SiGe3O8 (C2/m): formation energy controlled by share of Ge replaced by Sn

A series of PBEsol calculations with VASP was used to identify the share of Ge replaced by Sn at which the formation energy of SiGe3O8 (C2/m) comes to -1.968 eV/atom, within 0.003 eV/atom. Calculations are available only at the following settings: 0, 33.3, 66.7 and 100 %.

The first run, at 33.3 %, gives -1.984 eV/atom. This lies below the target. A second run at 0 %, needed to determine the direction of change, yields -2.034 eV/atom. Since the last step increased the deviation, we turned to the other side, at 66.7 %, which gives -1.977 eV/atom.

The previous change moved the value toward the target without reaching it. Proceeding further, to 100 %, yields -1.967 eV/atom. The result is within the tolerance, so no further runs were required. The exact target of -1.968 eV/atom corresponds, by interpolation between the runs, to about 96.7 %.